The task is to find a strain along [0001] under uniaxial stress for TiCrC2 (R-3m). At that strain along [0001] under uniaxial stress, the maximum zone-centre phonon frequency without LO shift should be 740.1 cm⁻¹, within 0.5 cm⁻¹. Calculations with PBEsol in the unnamed code answer this. The settings at which a calculation may be performed are restricted to -3.6, -2.4, -1.2 and 0 %.

A first calculation at 0 % gives 733.9 cm⁻¹. The first run used a setting at one end of the range. Its result was too low. Only settings on one side remain. The next run uses -1.2 %. It gives 737.1 cm⁻¹. Draw a straight line through the last two results. It meets the target near -2.3 %. The closest setting is -2.4 %, which gives 740.3 cm⁻¹. The value is close enough to the target. No further runs are needed.